Target: a density of states near the Fermi level of 0.754 states/eV per atom, tolerance 0.030 states/eV per atom, among 11 crystals that contain titanium. The calculations use v2-sregTM in VASP and treat one candidate at a time. The geometries are those relaxed beforehand with r2SCAN.

The table gives the known mean atomic mass of each candidate.

| candidate | structure | mean atomic mass (u) |
|---|---|---|
| TiAlPt2 | P4/mmm | 116.25 |
| TiV2C2 | R-3m | 34.75 |
| TiAlCo2 | P4/mmm | 48.18 |
| TiCoSiGe | Pmn2_1 | 51.88 |
| TiAlAg2 | P4/mmm | 72.65 |
| Ti6InSn | Pm-3 | 65.09 |
| ZrTiCN | R3m | 41.28 |
| Ti2RuMo | Heusler | 73.19 |
| Ti2AlMo | Heusler | 54.67 |
| Ti2Cu3 | I4/mmm | 57.27 |
| TiAlCu2 | P4/mmm | 50.49 |

The choice follows a trend seen in earlier results for crystals that contain titanium. Those with a higher mean atomic mass mostly have a higher density of states near the Fermi level.

The search begins with TiV2C2, whose density of states near the Fermi level is 0.348 states/eV per atom. Since the value is too low, we choose Ti6InSn, whose mean atomic mass is higher at 65.09 u. Its result is 1.513 states/eV per atom. From a straight line through the last two points, the target falls at a mean atomic mass of about 45.32 u. We take TiAlCo2 (48.18 u), the nearest one left, and get 0.738 states/eV per atom. That is within the tolerance, so this crystal is the one sought. The search stops here.